For RbCeSeO (Pmm2), the question is what biaxial strain in the (001) plane gives a mean nearest-neighbour distance of 2.59 Å, within 0.01 Å. Runs at different settings were calculated in the unnamed plane-wave code with PBEsol. It should be kept in mind that runs are possible only at 0, +1.2, +2.4 and +3.6 %.

A first run is made at 0 %, and it gives 2.54 Å.
Because stretching a crystal usually moves its atoms apart, and the value at this point is too low, it makes sense to move to +1.2 %. This run gave 2.56 Å.
The result is closer but still short of the target, so the next run is at +2.4 %, further in the same direction. It gives 2.57 Å.
The direction was right, but the step was not large enough, so +3.6 % is tried next and gives 2.59 Å.
This is within the tolerance of the target, so the search ends here.